# The strain along [0001] under uniaxial stress at which TiTaCo9W (P3m1) reaches a chosen uniaxial stress

At which strain along [0001] under uniaxial stress does the uniaxial stress of TiTaCo9W (P3m1) reach -6.41 GPa, within 1.00 GPa? Calculations with PBEsol in VASP answer this. Calculations can only be carried out at the following settings: -2.4, -1.2, +1.2 and +2.4 %.

Starting at +1.2 %, we obtain 5.58 GPa. It is known that more stretching needs more tensile stress. Since the value so far is too high, this points the search toward -1.2 %, and that setting gives -5.89 GPa. The search is therefore complete after two runs, with the result within the tolerance.